For ZrWO2 (P-6), the lattice parameter c should be 6.81 Å, within 0.01 Å. Which pressure gives this? PBE calculations in VASP are used to find out. We can run the calculation at 0, 2, 4 and 8 GPa only.

At 0 GPa, the first run gives 6.85 Å. The result is too high. Recall that pressure usually shortens the lattice parameters. We therefore try 4 GPa and get 6.81 Å. That is close enough. The search took two runs.